There are 8 crystals of space group I4_1/a to choose from, and the target is a band gap of 4.02 eV, within 0.10 eV. Each candidate gets its own WC calculation in SIESTA. Before these calculations, the crystal structures had been relaxed with PBE. Known values of mean atomic mass for all candidates are collected below.

```
candidate  mean atomic mass (u)
BiVO4                     53.99
TaBiO4                    75.65
HfNbO4                    55.90
BiSbO4                    65.79
GeSnO4                    42.56
ZrGeO4                    37.98
HfGeO4                    52.52
ZrSiO4                    30.55
```

Among crystals of space group I4_1/a, a higher mean atomic mass has mostly gone together with a smaller band gap in earlier results, and that pattern guides the search.

A calculation for TaBiO4 opens the search and yields 3.31 eV. Below the target, then. Next in line is HfNbO4, chosen for its lower mean atomic mass of 55.90 u, and it gives 0.00 eV. That result for HfNbO4 does not fit the rule of thumb, showing that more than mean atomic mass is at play. More candidates remain to be tried. Since the value is below the target, ZrGeO4 follows, its mean atomic mass of 37.98 u being lower. It returns 3.59 eV. Joining the last two results with a straight line points to a mean atomic mass of roughly 35.83 u. That makes ZrSiO4, with 30.55 u, the next choice. It returns 4.04 eV. This crystal fits, and the search ends here.